Which biaxial strain in the (0001) plane gives Fe3RuSi4 (R3) a strain normal to the plane of 0.619 %, within 0.060 %? We address this with PBEsol calculations in GPAW 26.7.0. Calculations are available only at -1, -0.5, +0.5 and +1 %.

The initial setting is −0.5 %. It yields 0.319 %. The result to date is too low. The next step follows from the fact that a crystal that is stretched in a plane usually gets thinner across it. Setting −1 % gives 0.651 %. This is within the tolerance, so no further run is needed.